The task is to find the pressure that gives GaN (wurtzite) a width of the top valence band of 2.83 eV. The result may differ from the target by 0.03 eV. Each run uses PBE in the unnamed code. The available settings are limited to -2, -1, 0, 0.9, 2.1, 4.5, 9, 15, 22.5 and 30 GPa.

A first calculation at −2 GPa yields 2.63 eV.

The first run was made at a setting at one end of the range, and its value was too low, so only settings on one side remain. The next run therefore uses −1 GPa, which gives 2.65 eV.

A linear estimate from the last two runs puts the target near 8.00 GPa. The closest setting that can be used is 9 GPa. The run there gives 2.83 eV.

This value is close enough to 2.83 eV. The search ends after three runs.

The table below gives each run in turn. The sequence matches the order of the work.

```
pressure (GPa)  top valence band width (eV)
−2                                     2.63
−1                                     2.65
9                                      2.83
```